Choosing among crystals of four elements by their elastic constants C13

Among 10 crystals of four elements, we look for one with an elastic constant C13 within 3.00 GPa of 67.52 GPa. Calculations with PET-MAD-S 1.6 in UPET are run for one candidate at a time. We begin from earlier calculations, which give the following volume per atom for the candidates.

```
candidate,structure,volume per atom (Å³)
MoGePbO6,P312,13.477
Nb2VCN2,I4/mmm,10.460
HgSnPbSe3,P3m1,26.828
Ba2Li2CS,P-6m2,21.834
BeCdTeSe,P3m1,25.691
NbVCO,P3m1,10.082
K4Cd2CS2,P4/mmm,26.856
Ta2VCN2,P3m1,10.300
Mg3ZnTe3Se,R3m,30.500
Ga2InBi2P,I-4m2,29.697
```

The choice is guided by earlier results for crystals of four elements, in which a larger volume per atom mostly comes with a lower elastic constant C13.

First, Ta2VCN2 is calculated. The result is 108.15 GPa. Too high. A larger volume per atom should help, so the next candidate is MoGePbO6, with a volume per atom of 13.477 Å³. It gives 58.12 GPa. From a straight line through the two latest results, we expect the target near a volume per atom of 12.880 Å³. The nearest remaining candidate is Nb2VCN2, with 10.460 Å³, which gives 106.42 GPa. Across three runs, no crystal was found that meets the requirement. The reasoning is as follows: the rule and the results gathered so far point to a volume per atom between 10.460 Å³ and 13.477 Å³, but none of the candidates still untried has a value in that window. The closest result was obtained for MoGePbO6, namely 58.12 GPa.